This search looks among 13 crystals that contain nitrogen for a band gap of 1.29 eV within 0.10 eV. Candidates are taken one by one, and each is calculated with PBE+D3(BJ) in Quantum ESPRESSO 7.5. The crystal structures used here had been relaxed beforehand with PBEsol. For all candidates, the mean atomic mass is known in advance:

| candidate | structure | mean atomic mass (u) |
|---|---|---|
| Cu2IN | C2 | 67.00 |
| MgGa2SnN4 | Pm | 42.31 |
| Al2PN | P-4m2 | 24.74 |
| Ca6AsPN2 | P4/mmm | 37.44 |
| GaInN2 | Pmc2_1 | 53.14 |
| Si3N4 | Fd-3m | 20.04 |
| Si3N4 | I-43d | 20.04 |
| Ga2InAsN2 | P3m1 | 59.53 |
| Al2InN3 | P6_3mc | 35.13 |
| Ga3In2N5 | C2 | 50.88 |
| Li3N | P6/mmm | 8.71 |
| GaInN2 | R3m | 53.14 |
| Si3Ge3N8 | P-6 | 29.59 |

The choice is guided by earlier results for crystals that contain nitrogen, in which a higher mean atomic mass mostly goes with a smaller band gap. Starting with MgGa2SnN4, we obtain 0.98 eV. Since the result is below the target, the next candidate should have a lower mean atomic mass. We choose Ca6AsPN2 (37.44 u), which gives 0.70 eV. Contrary to the rule of thumb, Ca6AsPN2 takes us away from the target. More than the mean atomic mass is at play, so the search continues. Since the result is below the target, the next candidate should have a lower mean atomic mass. We choose Si3Ge3N8 (29.59 u), which gives 3.27 eV. From a straight line through the two most recent results, the target corresponds to a mean atomic mass of about 35.64 u. The closest remaining crystal is Al2InN3 (35.13 u), with a result of 1.30 eV. With this result inside the tolerance, the search stops here, after four runs.